Our goal is to find, among 8 crystals of space group Pm-3m, a crystal with a volume per atom of 20.44 Å³, to within 0.70 Å³. The volume per atom is calculated with HSE06 in VASP, one candidate at a time. We don't have to calculate the mean atomic mass. It is already known for all candidates:

\begin{tabular}{lr}
\hline
candidate & mean atomic mass (u) \\
\hline
CaB6 & 14.99 \\
Ba & 137.33 \\
Al & 26.98 \\
Ga & 69.72 \\
Nb & 92.91 \\
Ge & 72.63 \\
Sb & 121.76 \\
B & 10.81 \\
\hline
\end{tabular}

Earlier results for crystals of space group Pm-3m show that those with a higher mean atomic mass mostly have a larger volume per atom, and we use this to guide the choice.

We begin with B. The calculation gives 6.58 Å³.

This is below the target. The next crystal is Ga, whose mean atomic mass of 69.72 u is higher. It gives 19.57 Å³.

A straight line through the last two results puts the target at a mean atomic mass of about 73.67 u. Of the crystals left, Ge comes closest with 72.63 u, and it gives 19.59 Å³.

As the result falls short of the target, Nb, with a higher mean atomic mass of 92.91 u, is calculated next and gives 20.90 Å³.

We can stop here. Nb comes out at 20.90 Å³, which is on target, after four runs.